The question for ZrSi2GeO8 (P3) is this: at which pressure does its lattice parameter a come to 5.109 Å, within 0.020 Å? Calculations with MACE-MPA-0 in MACE will tell us. We should keep in mind that runs are possible only at 0, 2, 4 and 8 GPa.

The first run, at 0 GPa, gives 5.283 Å. We know that pressure usually shortens the lattice parameters. With the current value too high, this points us toward 4 GPa, and the run there gives 5.007 Å. Fitting a straight line to the last two points, we expect the target at about 2.5 GPa, so the next run is at 2 GPa, the nearest available setting. It yields 5.112 Å. That falls within the tolerance, so no further runs are needed, and the search is complete after three runs.